### CuAuSb2 (P-3m1): adjusting the thickness of a film with (10-10) faces to obtain a set surface energy

For CuAuSb2 (P-3m1), the thickness of a film with (10-10) faces was varied to bring the surface energy to 0.249 J/m², within 0.005 J/m². Each run was a PBE calculation in Quantum ESPRESSO 7.5. For this question, the available settings were 3.8, 7.5, 11.3 and 15.1 Å, and each run used one of these values.

At 7.5 Å, the first calculation gave 0.291 J/m².

The value was above the target. Since one run could not show the direction, a second run was made at 11.3 Å, which gave 0.333 J/m².

The change moved away from the target, so I went to the other side, to 3.8 Å. It gave 0.252 J/m².

Since this lay within the tolerance, no further runs were needed, and three runs had been made in total.